Target: a band gap of 2.23 eV, within 0.09 eV. Candidates: 13 crystals that contain phosphorus. Each is calculated in turn with PBE in GPAW. Before these calculations, all structures had been relaxed with PBEsol.

The mean atomic mass of each candidate is already known:

```
candidate    structure  mean atomic mass (u)
Ga6Sb2As3P          P1                  76.5
Rb2VAsP           Immm                  65.6
ZrHfGa2P4F2       Imm2                  57.1
GaInAsP           Pmm2                  72.6
Li4PC2N3          Amm2                  12.5
CdNi3P           Pm-3m                  63.9
Li2PbBiP          P4mm                  92.2
Nb4AsP3O16          P1                  33.1
B3PN2             P3m1                  15.2
Ga4Bi2SbP        I-42m                 106.2
Al3As2PO12          C2                  25.2
Al5Sb2As2P          Cm                  55.9
Al4As3P           Pmm2                  45.5
```

For crystals that contain phosphorus, earlier results indicate that the band gap is mostly smaller where the mean atomic mass is higher. The search uses this to decide which candidate to try. First candidate: ZrHfGa2P4F2, with 0.00 eV. Too low. Next is a crystal with a lower mean atomic mass, Li4PC2N3 at 12.5 u. Result: 2.24 eV. This is the crystal searched for. The search ends.